The search concerned 9 crystals of space group Cc. A minimum optical phonon frequency of 42.7 cm⁻¹, with a tolerance of 4.0 cm⁻¹, was to be found, and the candidates were calculated one at a time at the SevenNet-0+D3(BJ) level with SevenNet.

The mean nearest-neighbour distance of each candidate is known from earlier calculations and is listed below.

| candidate | mean nearest-neighbour distance (Å) |
|---|---|
| ScAlGaN3 | 1.932 |
| Lu4NbGaO10 | 1.961 |
| HfSiN2O | 1.725 |
| AlGaSbN3 | 1.908 |
| ZrSiN2O | 1.736 |
| TiSiN2O | 1.712 |
| BaSeS | 2.596 |
| SiSnN2O | 1.742 |
| Lu4NbInO10 | 2.019 |

Earlier results for crystals of space group Cc show that those with a larger mean nearest-neighbour distance mostly have a lower minimum optical phonon frequency. This is used to guide the choice of candidates.

1. The calculations began with AlGaSbN3, whose minimum optical phonon frequency came out as 104.5 cm⁻¹.
2. Since the last result was too high, a candidate with a larger mean nearest-neighbour distance was taken. For BaSeS (2.596 Å), 41.7 cm⁻¹ was obtained.

This crystal meets the tolerance and is recorded as the result of the search, which required two runs.